Goal of this workflow: among 9 crystals that contain zinc, find one whose band gap is within 0.06 eV of 1.08 eV. The candidates are calculated one at a time in FLEUR at the LDA level. Structure relaxation was done in an earlier step, using PBE. We already have the mean atomic mass of all candidates. Here it is:

| candidate | mean atomic mass (u) |
|---|---|
| MgZnO2 (R3m) | 30.42 |
| ZnCd3Te2Se2 (P3m1) | 101.97 |
| ZnS (wurtzite) | 48.72 |
| ZnCd3O4 (Pm-3m) | 58.33 |
| MgZnTe2 (P-4m2) | 86.22 |
| CdZnS2 (P3m1) | 60.48 |
| Zn2CdTeSe2 (P3m1) | 88.12 |
| Zn2SeS (F-43m) | 60.45 |
| Zn5HgTeS5 (P3m1) | 67.95 |

The search draws on a trend seen in earlier results for crystals that contain zinc: a higher mean atomic mass mostly comes with a smaller band gap. The first candidate is Zn2SeS, and its band gap comes out at 1.17 eV. The result is above the target. Next is CdZnS2, whose mean atomic mass is higher at 60.48 u, and it comes out at 1.05 eV. This is the crystal we were looking for, and the search ends here.